The question for TiC (rock salt) is at which pressure its density reaches 4.948 g/cm³, within 0.007 g/cm³. We are answering it with r2SCAN calculations in GPAW. We can carry out the calculations at 0, 2, 4 and 8 GPa, and at no other settings.

First up is the run at 0 GPa, which gives 4.891 g/cm³. Our current value is too low, and pressure raises the density. That tells us which side to search, so the next setting was 4 GPa, giving 4.963 g/cm³. Since the target falls between what we got at 0 GPa and at 4 GPa, the next run is at 2 GPa, between the two. The result is 4.927 g/cm³. No setting meets the tolerance. The neighbours 2 GPa and 4 GPa bracket the target of 4.948 g/cm³, with 4 GPa nearer at 4.963 g/cm³. Drawing a straight line between their results, we would expect 4.948 g/cm³ at about 3.2 GPa.